In this section, 9 crystals of three elements were searched for one with a density of 5.2 g/cm³ to within 0.1 g/cm³. The runs were made one after another with rigid-ion Morse in LAMMPS. For every candidate, the mean atomic mass had been known beforehand. The values are given below.

| candidate | mean atomic mass (u) |
|---|---|
| ScAl3O6 (R32) | 22 |
| Zr3TiO8 (I-42m) | 37 |
| TiSi3O8 (P3m1) | 22 |
| CaMnO2 (Pmmn) | 32 |
| CaZn3O4 (P-43m) | 38 |
| Zn2SnO4 (spinel) | 45 |
| Zn2SnO4 (Imma) | 45 |
| Li8ZrO6 (R-3) | 16 |
| SrCa3O4 (R-3m) | 34 |

For crystals of three elements, earlier work had found that the density tended to be higher when the mean atomic mass was higher. This served as a guide in choosing candidates. A first calculation, for Zn2SnO4 (spinel), gave a density of 6.6 g/cm³. The result exceeded the target, and a candidate with a lower mean atomic mass was chosen, Zr3TiO8 at 37 u. This gave 5.6 g/cm³. By a linear estimate through the last two results, the target lay at a mean atomic mass of about 34 u. Of those not yet calculated, SrCa3O4, at 34 u, came closest. It gave 3.9 g/cm³. The search ended without a match. Taken together with the rule that had guided it, the results indicated that the desired crystal would have its mean atomic mass between 34 u and 37 u, yet none of the candidates still untried fell within that range. The nearest value obtained was that of Zr3TiO8, at 5.6 g/cm³.